Among 10 crystals of space group Cmmm that contain nickel, we look for one with a density of 9.620 g/cm³ within 0.100 g/cm³. The density is calculated for one candidate at a time with PBEsol in VASP. The candidates and their known mean atomic masses are listed below.

| candidate | mean atomic mass (u) |
|---|---|
| Fe2Ni5Pt | 75 |
| Fe5Co3Ni2 | 57 |
| In3Ni2Cu | 88 |
| YCoNi4 | 64 |
| MnFe2Ni2Pt3 | 109 |
| In3Ni2Au | 110 |
| Y2AlGaNi8 | 62 |
| Al5CoNi4 | 43 |
| In3Ni2Ag | 95 |
| InCo2Ni | 73 |

Among crystals of space group Cmmm that contain nickel, a higher mean atomic mass mostly goes with a higher density. This is known from earlier results. We use it to choose the next candidate.

Candidate 1 is MnFe2Ni2Pt3. Its density is 14.063 g/cm³. The value lies above the target. The next choice is Y2AlGaNi8, with a lower mean atomic mass of 62 u. It gives 7.570 g/cm³. A linear estimate gives a mean atomic mass of about 77 u. Among the remaining candidates, Fe2Ni5Pt comes closest at 75 u. It gives 11.025 g/cm³. A linear estimate from the last two results places the target near a mean atomic mass of 70 u. The closest remaining candidate is InCo2Ni, at 73 u, which gives 9.564 g/cm³. This crystal is the one that was sought. Its value matches the target of 9.620 g/cm³ within the tolerance.